Which of 13 crystals that contain lanthanum has a formation energy of -0.43 eV/atom, within 0.10 eV/atom? The formation energy is calculated for one candidate at a time, with PBEsol in SIESTA. The table below lists the volume per atom of every candidate, taken from earlier calculations.

```
candidate          volume per atom (Å³)
Ba2LaTaO6 (Pmm2)                   17.7
NaLaAl2Ge2 (Pmm2)                  23.2
LiLaBi2 (P4/nmm)                   27.5
LaPt2GeSn (Pmm2)                   20.9
LaFe2SbO6 (R3)                     11.4
LaAlGe (I4_1md)                    23.0
La2Mg5Cd3 (C222)                   25.4
La2ScTi (Pmm2)                     26.4
LaTaCoAu (Amm2)                    20.0
LaPt2GePb (Pmm2)                   21.7
LaHfN2 (P4/mmm)                    14.7
La2Hg (I4/mmm)                     29.4
LaScO3 (P2/m)                      13.7
```

The choice is guided by earlier results for crystals that contain lanthanum, which show that those with a larger volume per atom mostly have a higher formation energy. We begin with LiLaBi2, which gives -0.78 eV/atom. This is too low, so a crystal with a larger volume per atom is chosen next: La2Hg, with a volume per atom of 29.4 Å³. It gives -0.40 eV/atom. With this value the target of -0.43 eV/atom is met within the tolerance, and this crystal is taken as the one sought.